Problem: from 11 crystals that contain iron, find a crystal with a Debye temperature of 241.79 K (tolerance 10.00 K). The Debye temperature is computed with HSE06 in the unnamed plane-wave code for one candidate at a time. Earlier calculations give the following values of mean nearest-neighbour distance for the candidates.

```
candidate  structure  mean nearest-neighbour distance (Å)
FeSi2         P4/mmm                               2.3340
FeCoRuGe       F-43m                               2.5407
GaFeCo2      Heusler                               2.4963
FeCo2Ge      Heusler                               2.4763
V2FeW        Heusler                               2.5595
FeSn       CsCl type                               2.6631
FeCo2Pb      Heusler                               2.6554
SrYFe2O5      P4/mmm                               2.1045
V2CrFe       Heusler                               2.4697
CaYFe2O5      P4/mmm                               2.0906
V2FeMo       Heusler                               2.5464
```

For crystals that contain iron, earlier results suggest that a larger mean nearest-neighbour distance usually comes with a lower Debye temperature, so the choice follows that trend.

The first candidate is FeCo2Ge. Its Debye temperature comes out as 507.23 K.

Since the value exceeds the target, we turn to a crystal with a larger mean nearest-neighbour distance, FeSn (2.6631 Å). Its result is 247.04 K.

Its result lies within the tolerance, so this is the crystal that was looked for.